PBE0 calculations in the unnamed plane-wave code, one candidate at a time, seek a band gap of 1.79 eV (within 0.10 eV) among 12 crystals that contain antimony. The structures used here are those relaxed with PBE.

The candidates, with their known mean atomic mass:

| candidate | mean atomic mass (u) |
|---|---|
| Na2NbSbO6 (R-3) | 35.66 |
| Ga2SbP (P-4m2) | 73.05 |
| Na3LiNb2Sb2O12 (R3) | 34.86 |
| Ga6Sb2AsP3 (C2) | 69.14 |
| In2SbAs (P-4m2) | 106.58 |
| BaSb2O6 (P-31m) | 52.98 |
| Al2Ga3SbAs4 (Imm2) | 68.46 |
| NaLiNbSbO6 (R3) | 34.06 |
| NaLi3Nb2Sb2O12 (R3) | 33.26 |
| Li2NbSbO6 (R3) | 32.45 |
| Al2Ga3Sb5 (R3m) | 87.19 |
| Ga3SbAs2 (I-4m2) | 80.13 |

For crystals that contain antimony, earlier results link a higher mean atomic mass mostly to a smaller band gap. The search uses this to choose candidates.

First candidate: Al2Ga3Sb5, giving 1.29 eV. Too low. Next is Ga3SbAs2, whose mean atomic mass is lower at 80.13 u, giving 1.19 eV. The result for Ga3SbAs2 moved away from the target, against the rule of thumb, so mean atomic mass is not all that counts. The search goes on. Since the value is too low, the search moves to a lower mean atomic mass: Ga2SbP (73.05 u), giving 1.26 eV. Since the value is too low, the search moves to a lower mean atomic mass: Al2Ga3SbAs4 (68.46 u), giving 1.79 eV. The value falls inside the tolerance, so the search stops with this crystal.